We search 12 bismuth-doped crystals for a substitution energy of 1.699 eV, within 0.300 eV. Each candidate is calculated in turn with PET-MAD-S 1.6 in UPET.

The distance to the site's neighbours of each candidate is known from earlier calculations:

| candidate | crystal structure | defect | mean distance to neighbours (Å) |
|---|---|---|---|
| Al | fcc | Bi-doped, cell of 36 atoms | 2.997 |
| InSb3Te6 | – | Bi-doped, sheet, cell of 20 atoms | 2.996 |
| ZrHfCN | P4/mmm | Bi-doped, cell of 32 atoms | 2.442 |
| Si7Sn | Amm2 | Bi-doped, cell of 32 atoms | 2.617 |
| Ta3CN2 | R32 | Bi-doped, cell of 24 atoms | 2.442 |
| TaC | rock salt | Bi-doped, cell of 54 atoms | 2.374 |
| MgZn3O4 | P3m1 | Bi-doped, cell of 32 atoms | 2.222 |
| TiC | rock salt | Bi-doped, cell of 32 atoms | 2.307 |
| Ge3TeSeS | Cm | Bi-doped, −1.5% biaxial strain in the (11-20) plane, cell of 24 atoms | 3.011 |
| HfSiO4 | I4_1/amd | Bi-doped, cell of 36 atoms | 2.287 |
| ZnHg3Te4 | P-43m | Bi-doped, cell of 32 atoms | 2.777 |
| SiGe | P3m1 | Bi-doped, cell of 32 atoms | 2.630 |

Earlier data on bismuth-doped crystals show a trend. A larger distance to the site's neighbours mostly comes with a lower substitution energy.

1. We start with Bi-doped Ta3CN2, which gives 6.496 eV.
2. Too high. Next is Bi-doped ZnHg3Te4, whose distance to the site's neighbours is larger at 2.777 Å. The result is 1.278 eV.
3. To bring the value up, a crystal with a smaller distance to the site's neighbours is chosen. This is Bi-doped SiGe (2.630 Å), which gives 1.499 eV.

With 1.499 eV, Bi-doped SiGe meets the target of 1.699 eV. This took three runs.